The target is a mean nearest-neighbour distance of 2.010 Å for NbRuN2 (P-6), within 0.001 Å. We calculate with PBEsol in VASP to locate the pressure that gives it. Runs are available at 0, 1.5, 3, 4.5 and 6 GPa and at no other setting.

The search begins at 0 GPa, which gives 2.013 Å. With the value too high, the study turns to the side that the physics favours, because pressure usually brings the atoms closer together. It runs 1.5 GPa and obtains 2.010 Å. That meets the target of 2.010 Å within the tolerance, and the search stops after two runs.